We determine the strain along [001] under uniaxial stress at which HfPt8Mo (P-1) has a density of 19.58 g/cm³. The tolerance is 0.02 g/cm³. Calculations use PET-MAD-S 1.6 as implemented in UPET. Calculations are available only at -2.4, -1.2, 0, +1.2 and +2.4 %.

The initial setting is 0 %. It yields 19.42 g/cm³. The result to date is too low. The next step follows from the fact that stretching a crystal usually lowers its density. Setting -1.2 % gives 19.51 g/cm³. A straight line through the last two runs reaches the target near -2.1 %. The nearest available setting is -2.4 %. It gives 19.59 g/cm³. With this result inside the tolerance, the search stops.